### Adjusting the biaxial strain in the (111) plane to set the density of ScSe (rock salt)

We want to find the biaxial strain in the (111) plane at which ScSe (rock salt) has a density of 5.217 g/cm³, give or take 0.009 g/cm³. The runs use WC in SIESTA. Keep in mind that calculations can be run only at -4.5, -3, -1.5 and 0 %, so the answer has to be one of these settings.

The first run, at 0 %, gives 5.152 g/cm³. The result so far is too low, and stretching a crystal usually lowers its density. On that basis the search continues with -3 %, which returns 5.272 g/cm³. A linear estimate from the last two runs puts the target near -1.6 %. We run at -1.5 %, the closest setting available, and get 5.211 g/cm³. This meets the target of 5.217 g/cm³ within the tolerance, so no further runs are needed.